Which of 9 crystals of space group I-4m2 comes to an effective electron mass of 0.221 mₑ, within 0.040 mₑ, was determined through successive PBE calculations in VASP, one candidate per run. For each candidate, the band gap had already been calculated. These values are as follows.

| candidate | band gap (eV) |
|---|---|
| Cd5Te2SeS2 | 0.4 |
| Y2GaInN4 | 1.4 |
| TaSi2SbO8 | 1.0 |
| TaSi2AsO8 | 2.2 |
| Cd5Te2S3 | 0.4 |
| Sc2GeSe4 | 0.5 |
| Zn4BeSe5 | 1.5 |
| TaSi2BiO8 | 1.7 |
| Cd4HgS5 | 0.7 |

For crystals of space group I-4m2, earlier calculations indicate that the effective electron mass is mostly larger where the band gap is larger. The search made use of this. Starting with Cd4HgS5, the calculation gives an effective electron mass of 0.086 mₑ. Too low a value calls for a larger band gap, so Y2GaInN4, with 1.4 eV, follows and gives 0.207 mₑ. Its result meets the target of 0.221 mₑ within the tolerance, which identifies it as the crystal sought.